This section records a search among 11 crystals that contain sodium for one with a volume per atom of 32.8 Å³, with a tolerance of 1.0 Å³. Candidates are calculated one after another with PBE using Quantum ESPRESSO 7.5.

The table below gives the known mean atomic mass of each candidate.

| candidate | mean atomic mass (u) |
|---|---|
| Na4H3I (Pm-3m) | 27.74 |
| CsNaPb2F6 (R3) | 68.43 |
| NaLiTa2Se6 (R3) | 86.57 |
| NaTi2BiO6 (R3) | 42.37 |
| CsNaTe (P4/nmm) | 94.50 |
| Na2SnPbI6 (P4/m) | 113.33 |
| RbNa2BO3 (Pmmn) | 27.18 |
| KNaCl2 (P4/mmm) | 33.25 |
| NaAgCl2 (P-3m1) | 50.44 |
| NaLaTi2O6 (P4/mmm) | 35.36 |
| Na3HfF8 (Cmcm) | 33.29 |

For crystals that contain sodium, previous results indicate that the mean atomic mass and the volume per atom tend to rise together, a higher mean atomic mass mostly accompanying a larger volume per atom. The next candidate is chosen with this in mind. Beginning with NaTi2BiO6, the result is 12.1 Å³. Since the result falls short of the target, CsNaTe is chosen next for its higher mean atomic mass of 94.50 u. Its value is 41.4 Å³. A straight line through the last two results puts the target at a mean atomic mass of about 79.20 u. Of the candidates left, NaLiTa2Se6 comes closest (86.57 u), and it gives 23.7 Å³. Summary of the unsuccessful search: according to the rule used and the results to date, the required mean atomic mass lies between 86.57 u and 94.50 u. No candidate left untried falls in that range. Closest value: 41.4 Å³, obtained for CsNaTe.